A search of crystals that contain cobalt for a specified volume per atom

This section identifies a crystal among 9 crystals that contain cobalt whose volume per atom equals 12.4 Å³ within 0.2 Å³. Each candidate is calculated in turn with PBE in VASP 6.6.1.

The table below lists the mean atomic mass, which we know in advance for all candidates.

```
candidate     structure  mean atomic mass (u)
PrZn2Co2           Cmcm                    78
ScCo4Si2       P4_2/mnm                    48
Lu4Co2Ni11B4       Cmmm                    72
Fe4Co3Pd           Cmmm                    63
KCo4Sb12           Im-3                   102
Zr4Co4Ge7        I4/mmm                    74
MnFeCoNi           P4mm                    57
Mn2FeCo            P4mm                    56
Co3AgW2            R-3m                   109
```

Among crystals that contain cobalt, earlier results indicate that the mean atomic mass and the volume per atom mostly rise together, with a higher mean atomic mass pointing to a larger volume per atom. This guides the search.

The search begins with Co3AgW2, which yields 13.4 Å³. To bring the value down, we move to KCo4Sb12, which has a lower mean atomic mass (102 u). Its result is 22.9 Å³. KCo4Sb12 departs from the expected trend and moves the value away from the target. Other factors than the mean atomic mass play a role, and the search continues. Since the result is too high, the next candidate has a lower mean atomic mass. ScCo4Si2 (48 u) gives 12.5 Å³. The crystal thus meets the target of 12.4 Å³, and no further candidate is needed.